# A search of crystals that contain oxygen for a given band gap

Goal: a band gap of 1.133 eV, within 0.200 eV, among 13 crystals that contain oxygen. Candidates are run singly with r2SCAN+D3(BJ) in VASP. Crystal structures were relaxed beforehand with PBE+D3(BJ). The table gives the known mean atomic mass of every candidate.

| candidate | mean atomic mass (u) |
|---|---|
| Na2SnH6O6 (R-3) | 18 |
| Bi2SeO5 (Aem2) | 72 |
| Li2Ag4O3 (P-3m1) | 55 |
| Ge2CO2 (I-4m2) | 38 |
| AlHO2 (Pmmn) | 15 |
| HgO (Pnma) | 108 |
| ZnSn3O4 (P4mm) | 61 |
| ZnSnO2 (Pm) | 54 |
| RbBH8O7 (P-1) | 13 |
| SnPbO2 (Pmma) | 89 |
| MgSn2O3 (Cmc2_1) | 52 |
| AlHO2 (Pnnm) | 15 |
| Sr3Ga2Cl2O5 (I4/mmm) | 46 |

Earlier results for crystals that contain oxygen mostly pair a higher mean atomic mass with a smaller band gap. The next candidate is chosen on that basis. Starting with Ge2CO2, the calculated band gap is 1.854 eV. The result is above target. Next is Sr3Ga2Cl2O5, with a higher mean atomic mass of 46 u, giving 2.396 eV. For Sr3Ga2Cl2O5, the result departs from the target despite its mean atomic mass. The search goes on. ZnSn3O4 follows, chosen for its higher mean atomic mass of 61 u. Result: 1.160 eV. The result lies within the tolerance, so the search stops at this crystal.